Question: what biaxial strain in the (001) plane gives AlBN2 (Cm) a band gap of 2.77 eV, within 0.01 eV? Runs at several settings with r2SCAN+rVV10 in VASP 6.6.1 answer it. These values rest on structures relaxed earlier with PBE. The calculations are limited to -1, -0.5, 0, +0.5 and +1 %, and no other settings are possible.

The first run, at +1 %, gives 2.81 eV. Next run: 0 %, which gives 2.73 eV. It was chosen because the first run used a setting at one end of the range and gave too high a value, so all remaining candidates lie on one side. A straight line through the last two runs reaches the target at about +0.50 %. The nearest available setting is +0.5 %, which gives 2.77 eV. That is close enough to the target 2.77 eV, and the search ends after three runs.

Below is the full list of runs, in the same order as they were made.

```
strain (%)  band gap (eV)
1                    2.81
0                    2.73
0.5                  2.77
```